## Data on TiMnO3 (R3c): minimum direct gap versus pressure

The search described below seeks the pressure at which TiMnO3 (R3c) has a minimum direct gap of 1.57 eV, within 0.01 eV, with every run done with r2SCAN in GPAW 26.7.0. Runs are available at 0, 2, 4 and 8 GPa and at no other settings, which means the setting in question can only be one of these.

A first calculation at 4 GPa yields 1.50 eV. The result falls short of the target, and a second point is needed to tell which way to move. At 0 GPa, the value is 1.56 eV. The result is within the tolerance of the target, which concludes the search.